At which biaxial strain in the (0001) plane does the mean nearest-neighbour distance of GeBi2Sb2Te7 (P-3m1) reach 3.027 Å, within 0.002 Å? We answer this with a series of rev-vdW-DF2 calculations in Quantum ESPRESSO. Because the runs could be performed only at -3.6, -2.4, -1.2 and 0 %, the search for the wanted value is restricted to these settings.

We begin at 0 %, which yields 3.060 Å. The value so far was too high. Because stretching a crystal usually moves its atoms apart, the next run used -1.2 %, which gave 3.047 Å. The straight line through the two latest points crosses the target at about -3.0 %, and the nearest available setting, -3.6 %, yields 3.023 Å. The target lies between the results at -3.6 % and -1.2 %, so the next run is at -2.4 %, between the two. It gives 3.034 Å. Although the results for the adjacent settings -3.6 % and -2.4 % enclose the target of 3.027 Å, both lie outside the tolerance, so the search found no suitable setting. The closest is -3.6 %, with 3.023 Å, and a straight-line estimate puts the crossing at about -3.2 %.